Tuning the lattice parameter a of Sc2GeSe4 (I-4m2) by share of Se replaced by S

This search concerned the share of Se replaced by S needed for Sc2GeSe4 (I-4m2) to reach a lattice parameter a of 5.5245 Å, within 0.0100 Å. The lattice parameter a was calculated with PBE, using VASP. Runs were possible at 0, 25, 50, 75 and 100 % and at no intermediate or further settings.

A first run was made at 75 % and gave 5.3488 Å.

The value was too low. Since one run alone did not show which way to go, a second run followed at 50 %, giving 5.3975 Å.

Since the last step had not gone far enough, the search continued in the same direction to 0 %, which gave 5.5191 Å.

The search was therefore finished, having reached 5.5245 Å within the tolerance.